### Search over biaxial strain in the (100) plane for a wanted mean nearest-neighbour distance of Mg2GeSnN4 (Pc)

For Mg2GeSnN4 (Pc), the biaxial strain in the (100) plane was sought at which the mean nearest-neighbour distance equals 1.993 Å, within 0.001 Å. The answer was obtained from PBE calculations in VASP 6.6.1. The settings at which runs are possible are limited to -0.75, 0, +0.75 and +1.5 %.

The search was started at 0 %, where 1.983 Å was obtained.
The run so far gave a value that is too low, and stretching a crystal usually moves its atoms apart. This points towards +1.5 %, which was run next and gave 1.993 Å.
This agrees with the target of 1.993 Å within the tolerance. In total, two runs were made.